## Using share of Ag replaced by Au to steer MgAgSb (half-Heusler) toward a chosen bulk modulus

At which share of Ag replaced by Au does the bulk modulus of MgAgSb (half-Heusler) reach 69.2 GPa, within 0.5 GPa? We answer this with PET-OMAD-S calculations in UPET. The settings available for the runs are 0, 25, 50, 75 and 100 %, and no others.

Run one is at 0 %. It gives 61.9 GPa.

The value from the first run, made at the extreme setting, is too low. With only one direction left, we take 50 % next. The result is 65.7 GPa.

Following a straight line through the two latest results, the target should lie near 96 %. The run at 100 %, the nearest setting, gives 70.5 GPa.

A linear estimate based on the last two runs gives 86 %. Next is 75 %, the closest available setting, with a result of 67.8 GPa.

We end the search without a match. The neighbouring settings 75 % and 100 % bracket the target of 69.2 GPa, yet both miss the tolerance. 100 % comes closest, giving 70.5 GPa, and a linear estimate puts the target at about 88 %.

The table below lists all runs described above, in the order in which they were made.

```
share replaced (%)  bulk modulus (GPa)
0                                 61.9
50                                65.7
100                               70.5
75                                67.8
```